The task is to find the biaxial strain in the (110) plane at which ZrCoBi (half-Heusler) has a minimum direct gap of 1.340 eV. A deviation of 0.030 eV is allowed. Each run uses PBE in GPAW 26.7.0. The calculations can be done only at 0, +1.5, +3 and +4.5 %.

We begin with 0 %. This gives 1.699 eV. The first run was made at an extreme setting. Its result was too high. That leaves only the settings on one side. The next choice is +3 %, which gives 1.353 eV. This result matches 1.340 eV within the tolerance. So the search is complete.